The aim of this search is to find which of 8 films that contain bismuth has an ionisation energy of 4.62 eV, within 0.04 eV. The ionisation energy is calculated with r2SCAN+rVV10 in VASP for one candidate at a time. Before these calculations, the structures were relaxed with a different method, PBEsol.

Earlier calculations provide the band gap of each candidate, and the table below summarises them.

<table>
<tr><th>candidate</th><th>crystal structure</th><th>film</th><th>band gap (eV)</th></tr>
<tr><td>BaLaHfBiO6(001)</td><td>–</td><td>9 Å, Bi at the surface</td><td>3.2</td></tr>
<tr><td>GaBiO3(11-20)</td><td>R3c</td><td>5.5 Å</td><td>2.8</td></tr>
<tr><td>Bi2Se3(100)</td><td>Pnma</td><td>17.5 Å</td><td>1.2</td></tr>
<tr><td>GaBi(110)</td><td>zinc blende</td><td>9.0 Å</td><td>0.2</td></tr>
<tr><td>Bi2O3(001)</td><td>P-42_1c</td><td>8.3 Å</td><td>2.1</td></tr>
<tr><td>Al3InBi3As(010)</td><td>Cm</td><td>11.1 Å</td><td>0.5</td></tr>
<tr><td>AgBiS2(11-20)</td><td>R-3m</td><td>8.0 Å</td><td>1.0</td></tr>
<tr><td>KBiS2(11-20)</td><td>R-3m</td><td>8.2 Å</td><td>2.3</td></tr>
</table>

Earlier results suggest a useful rule for films that contain bismuth: where the band gap is larger, the ionisation energy is mostly higher as well. The search followed this rule in choosing candidates.

The first calculation is made for Bi2Se3(100) and gives 5.49 eV. The value exceeds the target, and the search therefore moves to a smaller band gap. For GaBi(110), with a band gap of 0.2 eV, the result is 4.19 eV. A linear estimate from the two most recent results places the target near a band gap of 0.5 eV. Among the crystals left, Al3InBi3As(010), with 0.5 eV, is closest and yields 4.64 eV. With this result the search is complete: this crystal is the one that was looked for, and it took three runs to find it.